This record addresses the following question: which of 11 crystals of space group I-42d that contain selenium has a refractive index of 2.31, within 0.03? The refractive index is calculated for one candidate at a time with PBEsol in the unnamed plane-wave code. Each candidate's band gap has already been calculated. The values are given in the table below.

```
candidate,band gap (eV)
LiInSe2,1.6
GeSe2,1.3
Mg2SeS,2.8
CaLa2Se4,1.6
LiAlSe2,2.9
AgBSe2,1.6
LiGaSe2,2.1
Mg2TeSe,2.3
CuBSe2,1.4
ScAgSe2,1.5
Zn2SeS,1.6
```

For crystals of space group I-42d that contain selenium, earlier results indicate that band gap and refractive index mostly move in opposite directions. Candidates with a larger band gap are therefore expected to have a lower refractive index.

The search starts with GeSe2, which gives 2.86. To bring the result down, a crystal with a larger band gap is chosen, namely LiGaSe2 at 2.1 eV, and it yields 2.45. A linear estimate from the last two results places the target near a band gap of 2.4 eV. The closest remaining candidate is Mg2TeSe, at 2.3 eV, which yields 2.30. This value lies within the tolerance, which identifies the crystal sought. The search stops after three runs.